## Finding the biaxial strain in the (100) plane at which ZrSi3O8 (Fmm2) reaches a wanted minimum direct gap

At which biaxial strain in the (100) plane does the minimum direct gap of ZrSi3O8 (Fmm2) reach 4.8 eV, within 0.1 eV? We answer this with PBEsol calculations in VASP. Runs can be performed at -1.5, 0, +1.5 and +3 %, but not at any intermediate setting.

The first calculation, at 0 %, yields 5.0 eV.

The value is above the target. A second run at +1.5 % is needed to find the direction, and gives 4.8 eV. The result falls within the tolerance, and no further runs are needed.